**The volume per atom of crystals of space group P4mm: a targeted search**

Aim of this experiment: find, among 10 crystals of space group P4mm, one with a volume per atom of 11.05 Å³ (tolerance 0.30 Å³). Method: PBE in VASP, one candidate after the other.

We already know the mean atomic mass of all candidates, as listed here.

\begin{tabular}{lr}
\hline
candidate & mean atomic mass (u) \\
\hline
ZrHfIr6B & 159.3 \\
SrTiRuPbO6 & 54.0 \\
TiTaRe2 & 150.3 \\
HfCu3Sb2 & 102.1 \\
ZnAl3FeNi3 & 47.3 \\
LaCeTa2Se2 & 133.1 \\
Ti7Al4Ag3 & 54.8 \\
YCoO3 & 39.2 \\
ZrMnInAu & 114.5 \\
ZnCoNiSn & 75.4 \\
\hline
\end{tabular}

The choice is guided by earlier results for crystals of space group P4mm. In those, crystals with a higher mean atomic mass mostly show a larger volume per atom. For ZnAl3FeNi3, the first candidate, the volume per atom is 12.01 Å³. Too high. The next candidate should have a lower mean atomic mass, so we take YCoO3, whose mean atomic mass is 39.2 u. Result: 11.06 Å³. The search ends with YCoO3, whose value of 11.06 Å³ meets the target of 11.05 Å³, after two runs.